**Target minimum direct gap for Y2Zr2O7 (Fd-3m): a scan over biaxial strain in the (001) plane**

This search looks for the biaxial strain in the (001) plane that brings the minimum direct gap of Y2Zr2O7 (Fd-3m) to 3.29 eV. A deviation of up to 0.01 eV is accepted. All runs use r2SCAN in the unnamed plane-wave code. Calculations could be carried out at -2.4, -1.6, -0.8 and 0 % and at no other settings.

The starting point is 0 %. It gives 3.43 eV.

Since the first setting lies at one end of the range, a result that is too high leaves only one side open. The search moves to −0.8 %. This run gives 3.36 eV.

Fitting a straight line to the last two runs points to about −1.60 %. We take −1.6 % as the nearest option. The result is 3.29 eV.

This is close enough to the target value of 3.29 eV. The search therefore ends.